Calculations with PBE in VASP 6.6.1 are used to find the pressure at which the maximum zone-centre phonon frequency without LO shift of Si (diamond) comes to 518 cm⁻¹, to within 2 cm⁻¹. Calculations are available only at 0, 1.5, 3, 4.5 and 6 GPa.

The search begins at 0 GPa, where the result is 502 cm⁻¹. A value that is too low at the very edge of the range leaves only one direction open. Accordingly, 1.5 GPa is tried next, with a result of 511 cm⁻¹. On a linear estimate from the last two points, the target would be met at about 2.7 GPa. A run at 3 GPa, the nearest setting available, gives 518 cm⁻¹. The target of 518 cm⁻¹ is thus reached at 3 GPa, where the calculation gives 518 cm⁻¹.